We seek the biaxial strain in the (11-20) plane that brings the volume per atom of ZrMoN2 (P-3m1) to 10.82 Å³, within 0.02 Å³, using LDA calculations in CP2K. Given: calculations can be carried out at 0, +1, +2 and +3 % and at no intermediate or further setting.

The first run is at +2 % and gives 10.94 Å³. The value so far is too high. Since stretching a crystal usually gives it more volume, the next setting is +1 %, on the side this indicates. It gives 10.81 Å³. That meets the target of 10.82 Å³ within the tolerance, so no further run is needed. Interpolating between the runs gives about +1.08 % for exactly 10.82 Å³.